Which of 9 films that contain niobium has a surface energy of 2.81 J/m², within 0.08 J/m²? I worked through them one at a time with PBE calculations in VASP 6.6.1.

For each candidate, the mean nearest-neighbour distance is known from earlier calculations and is shown below.

```
candidate       crystal structure    film  mean nearest-neighbour distance (Å)
NbWO4(100)                  I-4m2   4.0 Å                               1.9069
Ta2NbSi6(001)                C222   6.6 Å                               2.6135
LaNbSi2O8(100)              I-4m2   7.0 Å                               1.7388
NbReSi(10-10)               P-62m  17.8 Å                               2.5284
Nb2Mo3(100)                  C2/m  19.6 Å                               2.6880
Nb2SiN3(10-10)              P-3m1   5.0 Å                               1.9257
NbCr3C4(100)                 C2/m   4.8 Å                               1.8913
TaNbTeC(100)                 Imm2   9.6 Å                               2.3194
Nb2WMo2(110)                 C2/m   8.5 Å                               2.6380
```

Earlier results for films that contain niobium suggest that the surface energy is mostly higher when the mean nearest-neighbour distance is larger. That guided my choice. I began with Nb2SiN3(10-10). Its surface energy comes out at 1.66 J/m². That is too low. The next candidate has a larger mean nearest-neighbour distance. It is TaNbTeC(100), at 2.3194 Å, and it gives 0.77 J/m². That result for TaNbTeC(100) goes against the trend, so the mean nearest-neighbour distance alone doesn't decide it. I continued from this point. To bring the value up, Nb2Mo3(100) is chosen for its larger mean nearest-neighbour distance (2.6880 Å). Result: 2.86 J/m². This crystal is the one I was searching for.